This record addresses the following question: which of 13 films that contain barium has a work function of 4.325 eV, within 0.070 eV? The work function is calculated for one candidate at a time with PBEsol in VASP.

Values of mean nearest-neighbour distance from earlier calculations are available for all candidates and are shown here.

| candidate | crystal structure | film | mean nearest-neighbour distance (Å) |
|---|---|---|---|
| BaCu2AsP(101) | – | 8 Å, P at the surface | 2.483 |
| BaHg(110) | CsCl type | 14.4 Å | 3.454 |
| BaSi(100) | – | 7 Å, Ba at the surface | 2.872 |
| BaIn4(100) | – | 7 Å, In at the surface | 3.112 |
| BaIr2P2(101) | I4/mmm | 11.3 Å | 2.490 |
| BaIr2B2(101) | I4/mmm | 3.7 Å | 2.258 |
| BaSr2Si3(100) | – | 7 Å, Sr at the surface | 2.845 |
| BaNi2As2(100) | I4/mmm | 8.2 Å | 2.491 |
| Rb2BaZn6Sn6(100) | – | 7 Å, Rb at the surface | 2.877 |
| Ba3AgPt2Si3(001) | – | 10 Å, Ag at the surface | 2.629 |
| BaCaMg4(10-10) | – | 11 Å, Ba at the surface | 3.213 |
| BaLa2Si3(100) | – | 7 Å, La at the surface | 2.797 |
| Ba2Si3Ge(010) | Imm2 | 9.4 Å | 2.661 |

The search draws on a tendency seen in earlier results for films that contain barium, where those with a larger mean nearest-neighbour distance mostly have a smaller work function.

For BaNi2As2(100), the first crystal calculated, the work function is 3.713 eV.

Since the result is below target, BaIr2B2(101) is chosen for its smaller mean nearest-neighbour distance of 2.258 Å. It gives 4.409 eV.

The value is above the target. Next comes a crystal with a larger mean nearest-neighbour distance: BaCu2AsP(101), at 2.483 Å. Its result is 4.361 eV.

This value lies within the tolerance, which identifies the crystal sought. The search stops after three runs.